The aim is to find the biaxial strain in the (001) plane that brings the volume per atom of Si5GeN8 (Pm) to 11.4 Å³ within 0.1 Å³. We calculate this with PBE in VASP. We compute this quantity only at 0, +1, +2 and +3 %.

The first run, at +1 %, gives 11.1 Å³. The value so far is too low. Since stretching a crystal usually gives it more volume, the next run uses +2 %, which gives 11.2 Å³.

This moves toward the target without reaching it. A further step to +3 % gives 11.4 Å³. This run satisfies the tolerance and completes the search.